Here I looked for the pressure that gives MoP (WC type) a mean nearest-neighbour distance of 2.4106 Å, allowing a deviation of 0.0020 Å. All runs used PBEsol in GPAW. Keep in mind that we can only run the calculations at 0, 2.5, 5 and 10 GPa, so the answer has to be one of those settings.

I started at 0 GPa, which gives 2.4400 Å. The current result is too high, and pressure usually brings the atoms closer together. Putting those two together, the next setting to try was 2.5 GPa. It gave 2.4319 Å. A linear estimate from the last two runs suggests 9.1 GPa. I ran the nearest available setting, 10 GPa, and got 2.4099 Å. That is within the tolerance, so the search stops here.